Using AM05 in SIESTA 5.4.2, I vary the biaxial strain in the (0001) plane until the volume per atom of W2MoN3 (P3m1) is 11.20 Å³ to within 0.03 Å³. My runs have to be done at one of -2, -1, 0, +1 and +2 %.

First setting tried: -1 %. Result: 11.38 Å³. Result is too high. From physics, stretching a crystal usually gives it more volume. Next I ran -2 %, and it gave 11.22 Å³. Close enough to 11.20 Å³. Search done.